We want to find the share of I replaced by Cl at which CsSnI3 (cubic perovskite) has a volume per atom of 35.33 Å³, give or take 0.70 Å³. To do so, we run calculations with optB88-vdW in CP2K 2026.2. Only the following settings can be computed: 0, 33.3, 66.7 and 100 %.

The first run, at 0 %, gives 49.77 Å³. The first run already used a setting at one end of the available range, and its result came out too high. That leaves only settings on one side to try, so the next run uses 33.3 %. It gives 44.73 Å³.

Drawing a straight line through the two most recent results points to about 95 %. We take the closest setting, 100 %, and get 35.36 Å³. This is close enough to the target of 35.33 Å³, so the search stops after three runs.